**Search over pressure for the target maximum zone-centre phonon frequency without LO shift of SiC (wurtzite)**

Runs with PBEsol in VASP determine at which pressure the maximum zone-centre phonon frequency without LO shift of SiC (wurtzite) equals 839 cm⁻¹, within 1 cm⁻¹. Only the settings 0, 1.5, 3 and 6 GPa are available for runs.

Starting at 1.5 GPa, the calculation gives 832 cm⁻¹. To find the direction after a result below the target, we run at 6 GPa and obtain 851 cm⁻¹.

A linear estimate from the last two runs puts the target near 3.2 GPa. We run at 3 GPa, the closest available setting, and obtain 839 cm⁻¹. The target of 839 cm⁻¹ is met within the tolerance, so no further run is needed.